One candidate at a time, SevenNet-l3i5 runs in SevenNet look for a crystal among 10 crystals that contain aluminium with a transverse speed of sound of 2.1 km/s, within 0.1 km/s. The volume per atom of every candidate is known from earlier calculations and listed below.

```
candidate	structure	volume per atom (Å³)
Al3AsP2	P3m1	21.592
AlGa4SbP4	Cm	22.401
Al2TeSeS	Cc	28.338
Al3BiO6	Pm	14.718
ScAlGaInO6	R3	10.908
Al12Ni2Rh6IrRu3	Fmm2	13.342
Al2GaF9	P4/mmm	12.662
Al3InO6	R-3	10.370
AlIn3As3P	Amm2	27.284
Al2GaIn5Sb5P3	Pm	30.117
```

Among crystals that contain aluminium, those whose volume per atom is larger have mostly shown a lower transverse speed of sound in earlier results. The search uses this as a guide. The search starts with Al12Ni2Rh6IrRu3, which gives 2.8 km/s. The result is too high. Next comes Al3AsP2, whose volume per atom is larger (21.592 Å³). It gives 3.7 km/s. Moving away from the target, Al3AsP2 shows that volume per atom is not the only factor. The search goes on. To come down, the next choice is Al2GaIn5Sb5P3, whose volume per atom of 30.117 Å³ is larger. It gives 2.0 km/s. This crystal fits the target, so the search stops here.